The task is to find the strain along [111] under uniaxial stress at which Eu3GaO (Pm-3m) has a volume per atom of 24.46 Å³, to within 0.03 Å³. I use PBE in VASP 6.6.1 for the runs. In this workflow I am limited to the settings -1.5, 0, +1.5 and +3 %.

At 0 %, the first calculation yields 24.27 Å³. So far the result has been too low. Stretching a crystal usually gives it more volume, which is why I chose +1.5 % for the next run. The result was 24.45 Å³. That is within the tolerance, so the search stops here.